## Searching crystals that contain copper for a target formation energy

Goal: among 11 crystals that contain copper, one with a formation energy of -0.3053 eV/atom, within 0.0400 eV/atom. Candidates run one by one with LDA in VASP. Mean nearest-neighbour distance for each candidate, from earlier calculations:

```
candidate	mean nearest-neighbour distance (Å)
GaCo2CuO4 (C2/m)	1.883
AlCu6Pt (R-3m)	2.455
AlNiCu (P3m1)	2.432
Ni5CuSn6 (P-3m1)	2.523
CdCuO2 (P3m1)	1.978
ZnCuF4 (Cmmm)	1.956
CuPd5Sn6 (P-3m1)	2.671
Hf3Ga2Cu4 (P-62m)	2.485
Ni4Cu5Sn3 (P3m1)	2.526
CuBS2 (I-42d)	2.001
Al6CoCu (P-6m2)	2.415
```

The choice is guided by earlier results for crystals that contain copper: where the mean nearest-neighbour distance is larger, the formation energy is mostly higher.

First candidate: Hf3Ga2Cu4, formation energy -0.3675 eV/atom.

The result is too low, so Ni5CuSn6 follows, its mean nearest-neighbour distance larger at 2.523 Å. Result -0.2875 eV/atom.

-0.2875 eV/atom for Ni5CuSn6 meets the target of -0.3053 eV/atom, after two runs.